Which of the crystals of space group Amm2 has the wanted transverse speed of sound

We search 13 crystals of space group Amm2 for a transverse speed of sound of 2.59 km/s, with a tolerance of 0.07 km/s. Candidates are calculated one by one using MACE-MPA-0 in MACE.

Known values of the volume per atom from earlier calculations are given for all candidates in the table below.

| candidate | volume per atom (Å³) |
|---|---|
| Mg2ZnCuO4 | 12.74 |
| ZrSiPb2O6 | 14.14 |
| Co3PtSi4 | 12.00 |
| CsRbCa2Y2Te6 | 40.71 |
| NaBSe2 | 25.42 |
| TiFe3NiPt | 12.98 |
| Cu4Hg2GeSnSe8 | 24.82 |
| YbScSi2 | 20.25 |
| TaNb4N5 | 10.91 |
| Sr2ZrTiO6 | 13.59 |
| IrWO5 | 13.68 |
| Ga2In2Sb3As | 31.38 |
| SrCaRu2O6 | 12.05 |

For crystals of space group Amm2, earlier results link a larger volume per atom to a lower transverse speed of sound in most cases. The choice of candidates follows this rule.

1. First we calculate ZrSiPb2O6: the transverse speed of sound is 2.17 km/s.
2. We need a higher value and therefore a smaller volume per atom. The next candidate, TaNb4N5 (10.91 Å³), yields 4.30 km/s.
3. The last two results, joined by a straight line, point to a volume per atom near 13.50 Å³. Running Sr2ZrTiO6, whose volume per atom of 13.59 Å³ is the nearest among those left, gives 3.08 km/s.
4. A straight line through the last two results puts the target at a volume per atom of about 14.67 Å³. Of those left, IrWO5 comes nearest (13.68 Å³), and it gives 2.62 km/s.

The result matches the target of 2.59 km/s, so this is the crystal sought. The search ends after four runs.